This section records a search among 13 crystals that contain indium for one with a mean nearest-neighbour distance of 2.02 Å, with a tolerance of 0.05 Å. Candidates are calculated one after another with r2SCAN using the unnamed code. For every candidate, the mean atomic mass is known in advance:

\begin{tabular}{lrr}
\hline
candidate & structure & mean atomic mass (u) \\
\hline
In4SbAs3 & P-43m & 100.73 \\
Ti3In3Ir2 & P-62m & 109.06 \\
Ga2InAs3 & P6\_3mc & 79.84 \\
In4BiSbP2 & Cm & 106.50 \\
GaIn2AsP2 & Imm2 & 72.71 \\
AlIn2Sb3 & Imm2 & 103.65 \\
AlGa2InPN3 & Pm & 44.28 \\
Y2Al3In3N8 & Cmm2 & 44.70 \\
YInB2N4 & Cm & 35.17 \\
LuIn3 & Cu3Au type & 129.86 \\
NaSrInHg & P4/mmm & 106.50 \\
Ga2In2Sb3N & R3m & 93.55 \\
AlInCu2SeS3 & P1 & 55.51 \\
\hline
\end{tabular}

The choice is guided by earlier results for crystals that contain indium: within that group, those with a higher mean atomic mass mostly show a larger mean nearest-neighbour distance.

The first calculation, for GaIn2AsP2, yields 2.44 Å.

This is too high, so the next candidate has a lower mean atomic mass: Y2Al3In3N8, with 44.70 u. It gives 2.04 Å.

This is the crystal sought, as its value is close enough to 2.02 Å.